At which volume per atom does the pressure of BiS (zinc blende) reach 2.0 GPa, within 0.2 GPa? Calculations with PBEsol in VASP answer this. Values are available at 31.48, 31.904, 32.569, 33.234, 33.898 and 34.563 Å³. Other settings have no entries.

We start at 33.234 Å³. This gives −0.1 GPa.

The last value was too low. It is known that a smaller volume means a higher pressure. The next run therefore uses 31.904 Å³, and the result is 2.0 GPa.

That is within the tolerance. In total the search took two runs.